### Which biaxial strain in the (010) plane yields the wanted density for AlGaIn2O6 (Cm)

The density of AlGaIn2O6 (Cm) should come to 5.687 g/cm³, within 0.006 g/cm³. The biaxial strain in the (010) plane that achieves this is sought with SevenNet-0 in SevenNet 0.13.0. At -0.5, 0, +0.5 and +1 % a run is possible, and at no other setting.

A first calculation at +0.5 % returns 5.650 g/cm³.
Current value: too low. It is known that stretching a crystal usually lowers its density. Accordingly, 0 % comes next and gives 5.689 g/cm³.
Here the search ends, since the result is within the tolerance.
Interpolation between the runs puts exactly 5.687 g/cm³ at roughly +0.026 %.